The question was at which pressure the volume per atom of TiO2 (I4_1/amd) comes to 11.20 Å³, within 0.02 Å³. I answered it by calculations with PBEsol in Quantum ESPRESSO. As it stands, we can compute results at 0, 2, 4 and 6 GPa and at no other settings.

At 6 GPa, the first calculation gave 10.97 Å³.

It is known that pressure lowers the volume per atom. As the value was too low, the next run used 2 GPa, and the result was 11.21 Å³. As this is within the tolerance, no further runs were needed. The search took two runs in total.